At which pressure does SnPbO3 (cubic perovskite) have a volume per atom of 13.209 Å³, to within 0.030 Å³? Calculations with MS2 in VASP 6.6.1 are used to answer this. We can run the calculations at 0, 2.5, 5 and 7.5 GPa, and at no other settings.

Starting at 0 GPa, the calculation gives 13.399 Å³. Our value at this stage is too high, and pressure lowers the volume per atom. The next setting is therefore 5 GPa, with a result of 13.039 Å³. A straight line through the last two runs reaches the target at about 2.6 GPa. The nearest available setting is 2.5 GPa, which gives 13.212 Å³. That is close enough to 13.209 Å³, and the search stops after three runs.